Identifying a crystal with a prescribed band gap among crystals of three elements

The question considered here is which of 10 crystals of three elements reaches a band gap of 5.79 eV to within 0.20 eV. Calculations in GPAW with HSE06@PBE address it, candidate by candidate. The crystal structures used in these calculations had previously been relaxed with r2SCAN. The table below gives the mean atomic mass of the candidates, known before the search begins.

```
candidate  structure  mean atomic mass (u)
Mg4Se3S5          P1                 41.20
MgHf2O5         Cmcm                 57.66
YNbO4           Imm2                 40.97
YIn4N5          I4/m                 61.82
Cs2PbCl6       Fm-3m                 76.19
La3NbO7         Cmcm                 56.51
AlBiO3           R3m                 56.79
Sr2SnS4         Ama2                 60.31
YAlF6         P4/mmm                 28.73
In2BrCl         Amm2                 86.25
```

In selecting candidates, use is made of the observation, based on earlier results for crystals of three elements, that a higher mean atomic mass is mostly associated with a smaller band gap.

For YIn4N5, the first crystal considered, the band gap comes out as 1.28 eV. Since the result falls short of the target, the next candidate is chosen with a lower mean atomic mass. This is YNbO4, with a mean atomic mass of 40.97 u, and its calculation yields 5.83 eV. The deviation from the target lies within the tolerance. This crystal is accordingly the one sought, found after two runs.